For WN (WC type), the Fermi velocity depends on the biaxial strain in the (0001) plane. The aim is to find the setting that gives 7.218 ×10⁵ m/s within a tolerance of 0.007 ×10⁵ m/s, and LDA calculations in Elk 10.4.9 are used for this. Before the values were computed, the structures were relaxed with PBEsol. Only a limited set of settings is available for the calculations, namely 0, +1, +2 and +3 %.

The first run, at +2 %, gives 7.104 ×10⁵ m/s.

A value below the target is obtained, and a second point is needed to see the trend. At +1 %, the result is 7.197 ×10⁵ m/s.

The change was in the right direction but too small. A run at 0 %, further along, yields 7.214 ×10⁵ m/s.

This is within the tolerance, and the search is ended.